Here we're looking for the pressure that gives LiNbO3 (R-3c) a volume per atom of 9.997 Å³, within 0.030 Å³. The calculations are done with PBEsol in VASP. Keep in mind that the choices are 0, 2.5, 5 and 10 GPa. We can't do a run at any other setting.

The first run, at 0 GPa, gives 10.578 Å³. So far the result is too high. The physics helps here: pressure lowers the volume per atom. Following that, we pick 2.5 GPa, which comes out at 10.413 Å³. A linear estimate based on the last two runs says about 8.8 GPa. The nearest setting we have is 10 GPa, giving 9.993 Å³. This result meets the target within the tolerance, and with three runs made, we're finished.